**Search among crystals of space group C2/m for a target Young's modulus**

A crystal with a Young's modulus of 234.8 GPa, within 9.0 GPa, is sought among 9 crystals of space group C2/m. One candidate at a time is calculated with PET-OMat-S in UPET 0.3.1.

We list the volume per atom of the candidates in the table below. The values are taken from earlier calculations.

| candidate | volume per atom (Å³) |
|---|---|
| Zr2TaMoC4 | 11.8 |
| NaY2ScS4 | 20.5 |
| TiNb4CN4 | 10.9 |
| Zr3HfN4 | 12.0 |
| Ni2CuRu2 | 12.3 |
| NaLiCo2O4 | 9.0 |
| HfGeN2 | 12.9 |
| Mg6Te5Se | 25.7 |
| Al5Fe2Ni3 | 11.9 |

Earlier results are available for crystals of space group C2/m. They show that the Young's modulus mostly falls as the volume per atom rises, so a larger volume per atom points to a lower Young's modulus. This guides the selection.

1. Starting with Zr2TaMoC4, the result is 438.8 GPa.
2. Since the value is too high, NaY2ScS4 is taken next for its larger volume per atom of 20.5 Å³. The result is 110.8 GPa.
3. The result is below the target. A smaller volume per atom is chosen next: HfGeN2, with 12.9 Å³, which gives 177.9 GPa.
4. The value lies below the target. The next choice is Al5Fe2Ni3, with a smaller volume per atom of 11.9 Å³. It gives 211.9 GPa.

By the search rule and the results so far, the wanted crystal should have a volume per atom from 11.8 Å³ to 11.9 Å³. Among the untried candidates, none has a volume per atom in this range. The search therefore ends here. The closest result is 211.9 GPa, obtained for Al5Fe2Ni3.